**The maximum atomic spin moment of films that contain nickel: finding a suitable crystal**

The problem is to find which of 12 films that contain nickel has a maximum atomic spin moment of 3.073 μB, within 0.100 μB. The maximum atomic spin moment is calculated with vdW-DF2 in SIESTA, for one candidate at a time. Before these calculations, the structures were relaxed with a different method, PBEsol.

For each candidate, the density of states near the Fermi level has already been calculated. The table gives these values.

```
candidate	crystal structure	film	DOS within 0.2 eV of the Fermi level (states/eV per atom)
Co4Ni(100)	C2/m	3.5 Å	1.307
MnNi(110)	CsCl type	10.1 Å	0.573
MnFe2NiPt2(110)	P4/mmm	3.8 Å	0.829
Ni3Cu2(0001)	–	10 Å, Cu at the surface	1.214
Co3Ni2Ru(11-20)	P3m1	7.6 Å	1.391
Ni3Au2(0001)	–	10 Å, Au at the surface	1.242
NiPd(10-10)	R-3m	4.6 Å	1.530
Fe3Ni2(0001)	R-3m	12.1 Å	1.177
CoNiPd(11-20)	P3m1	3.9 Å	1.371
Co2Ni(0001)	CdI2 type	6.0 Å	1.351
Fe2CoNi(110)	Pmmm	8.1 Å	1.048
Co2Ni3(0001)	–	10 Å, Co at the surface	1.356
```

For films that contain nickel, earlier results indicate that the maximum atomic spin moment is mostly smaller where the density of states near the Fermi level is higher. The choice of candidate is guided accordingly.

The first candidate is Co3Ni2Ru(11-20). Its maximum atomic spin moment comes out as 1.900 μB.

The result falls short of the target. We therefore turn to Fe3Ni2(0001), whose density of states near the Fermi level is lower at 1.177 states/eV per atom, and obtain 3.080 μB.

This meets the requirement, and the search is complete after two runs.